At which biaxial strain in the (0001) plane does the density of Al4Se3S (P3m1) come to 3.30 g/cm³, within 0.01 g/cm³? This was determined from PBE+D3(BJ) calculations in VASP. Runs can only be performed at the following settings: -0.8, 0, +0.8 and +1.6 %.

A first calculation was made at +1.6 %, giving 3.23 g/cm³. The value so far is too low. Since stretching a crystal usually lowers its density, the next run uses 0 %, which gives 3.30 g/cm³. The result is close enough to the target of 3.30 g/cm³, and two runs were needed in total.